# Finding the strain along [001] under uniaxial stress that gives MgGeP2 (I-42d) a chosen volume per atom

The question is which strain along [001] under uniaxial stress gives MgGeP2 (I-42d) a volume per atom of 21.610 Å³, with a tolerance of 0.007 Å³. Runs with LDA in GPAW 26.7.0 settle it. We can run the calculation only at 0, +0.8, +1.6 and +2.4 %.

We begin at 0 % and obtain 21.482 Å³. So far the value is too low. Given that stretching a crystal usually gives it more volume, the search turns to +0.8 %, where the calculation yields 21.526 Å³. The last two runs, joined by a straight line, point to roughly +2.33 %. We choose +2.4 %, the nearest available setting, and find 21.615 Å³. This lies within the tolerance, and the search ends after three runs.